# Finding the biaxial strain in the (001) plane at which ZrHfO4 (Pc) reaches a target density

We want a density of 8.48 g/cm³ for ZrHfO4 (Pc), within 0.01 g/cm³. The setting to change is the biaxial strain in the (001) plane. All runs are PBEsol calculations in Quantum ESPRESSO. The available settings are -1.5, -1, -0.5 and 0 %. Runs at any other setting are not possible.

At 0 %, the first run gives 8.31 g/cm³. The last run gives a value that is too low. The next setting follows from the fact that stretching a crystal usually lowers its density. It is -1 %, and it gives 8.42 g/cm³. A straight line through the last two runs reaches the target at about -1.55 %. The nearest available setting is -1.5 %. It gives 8.48 g/cm³. This is close enough to 8.48 g/cm³. The search ends after three runs.